Finding a wanted ionisation energy within single layers

The target was an ionisation energy of 7.46 eV, within 0.09 eV, among 8 single layers. Calculations used rSCAN in GPAW, one candidate at a time.

For reference, the candidates' band gaps from earlier calculations were as follows.

| candidate | band gap (eV) |
|---|---|
| HfTeSe | 0.286 |
| MgI2 | 4.258 |
| AlBP2 | 1.871 |
| ZnCdCl4 | 4.809 |
| CdBr2 | 3.917 |
| Hf2Se3S | 1.035 |
| Bi2Se3 | 1.147 |
| ZnCdBr4 | 4.000 |

The choice of candidates followed a trend seen in earlier results for single layers: where the band gap was larger, the ionisation energy was mostly higher as well. Candidate 1, AlBP2, gave an ionisation energy of 5.49 eV. Since the value fell short of the target, ZnCdCl4 was chosen for its larger band gap of 4.809 eV. Its result was 8.26 eV. From the last two points, a straight line gave about 3.960 eV for the band gap at the target. ZnCdBr4, with 4.000 eV, was nearest among those left and gave 7.52 eV. It matched 7.46 eV within the tolerance, which identified it as the crystal looked for. The search took three runs.